### Finding the pressure that gives MnPd (C2/m) a chosen density

Using PBEsol in VASP 6.6.1, I searched for the pressure at which MnPd (C2/m) has a density of 9.550 g/cm³, within 0.030 g/cm³. Only the settings 0, 3, 6 and 12 GPa are open to calculation here.

At 3 GPa, the first run gives 9.733 g/cm³. So far the value is too high. Since pressure raises the density, I moved to 0 GPa, which gives 9.547 g/cm³.

With this result the search is finished, after two runs in total. Interpolated between the runs, the value of exactly 9.550 g/cm³ lies at about 0.05 GPa.